At what strain along [100] under uniaxial stress does the volume per atom of Zn2CdHg2Te5 (Imm2) reach 32.755 Å³, within 0.010 Å³? Calculations with r2SCAN in the unnamed plane-wave code answer the question. Runs were possible at a fixed set of values, namely 0, +0.75, +1.5 and +2.25 %.

The search begins at 0 %, which gives 32.569 Å³.

The result is too low. Basic physics says that stretching a crystal usually gives it more volume. This makes +1.5 % the sensible next setting. It returns 32.748 Å³.

This meets the target closely enough, and the search ends.